At which biaxial strain in the (11-20) plane does the density of ZnCd5Te6 (P3m1) reach 5.689 g/cm³, within 0.009 g/cm³? We answer this with calculations using PET-OMAD-S in UPET. Runs are available at 0, +0.75, +1.5 and +2.25 % and at no other settings.

Starting at +0.75 %, the calculation returns 5.760 g/cm³.

The result is too high, and stretching a crystal usually lowers its density. Following that, we choose +1.5 % for the next run and obtain 5.715 g/cm³.

From a linear estimate through the last two runs we get about +1.93 %, so we run at the nearest available setting, +2.25 %. It gives 5.670 g/cm³.

None of the available settings gives a result within the tolerance. The target of 5.689 g/cm³ falls between the results for +1.5 % and +2.25 %, which are neighbours. The closest is +2.25 %, with 5.670 g/cm³. Linear interpolation between the two results suggests the target would be met at about +1.93 %.